Tuning the minimum direct gap of Zn2Cd2TeS3 (P3m1) through the thickness of a film with (11-20) faces

We want the thickness of a film with (11-20) faces at which Zn2Cd2TeS3 (P3m1) has a minimum direct gap of 1.2 eV, give or take 0.1 eV. To find it we run PBEsol calculations with the unnamed plane-wave code. Now, runs can be done at 4, 6.1, 8.1 and 10.1 Å, but not at any other setting.

We start at 8.1 Å, which gives 1.5 eV. Too high, but one run alone doesn't show the direction, so we try 6.1 Å next and get 1.9 eV. That step went the wrong way, so the next run is at 10.1 Å on the other side, giving 1.2 eV. That is within the tolerance of the target, so the search stops here.